The search covers 10 crystals with the zinc-blende structure. Goal: a Debye temperature of 588.92 K, within 30.00 K. Each candidate is run separately with optB88-vdW in CP2K 2026.2. Known from earlier calculations, the mean nearest-neighbour distance values of the candidates are as follows.

```
candidate  mean nearest-neighbour distance (Å)
PdTe                                      2.65
TiC                                       2.05
AlN                                       1.90
SiSn                                      2.64
GaAs                                      2.50
SnC                                       2.22
BP                                        1.97
AlSb                                      2.70
GaP                                       2.39
SiC                                       1.90
```

The choice rests on earlier results for crystals with the zinc-blende structure. There, the Debye temperature is mostly lower where the mean nearest-neighbour distance is larger.

To begin, SiSn was calculated. It gives 319.81 K. The last result is below the target, so the search moves to a smaller mean nearest-neighbour distance. GaP, with 2.39 Å, gives 423.92 K. Linear estimate from the last two results: a mean nearest-neighbour distance near 1.99 Å. Of the remaining candidates, BP, at 1.97 Å, comes nearest. Result: 1069.44 K. The last two points suggest, on a straight line, a mean nearest-neighbour distance of about 2.28 Å. With 2.22 Å, SnC is the closest remaining choice, giving 473.88 K. Below target, so TiC is chosen for its smaller mean nearest-neighbour distance of 2.05 Å. It yields 479.12 K. No match was found. Given the rule that guided the search and the values found so far, the mean nearest-neighbour distance of the wanted crystal should fall between 1.97 Å and 2.05 Å. Every untried candidate lies outside that range. The nearest value came from TiC, at 479.12 K.